We determine the biaxial strain in the (0001) plane at which the density of CoNi4Cu5 (P-6m2) reaches 9.272 g/cm³ within 0.040 g/cm³, using PBEsol calculations in VASP. Calculations are available only at the following settings: -3, -1.5, 0, +1.5 and +3 %.

An initial run at 0 % gives 9.384 g/cm³.
The result so far is too high. Given that stretching a crystal usually lowers its density, +1.5 % is chosen next and yields 9.197 g/cm³.
The target of 9.272 g/cm³ falls between the results of the adjacent settings 0 % and +1.5 %, and neither result lies within the tolerance, so no setting qualifies. The best available is +1.5 %, giving 9.197 g/cm³. Interpolating linearly gives an estimate of about +0.9 %.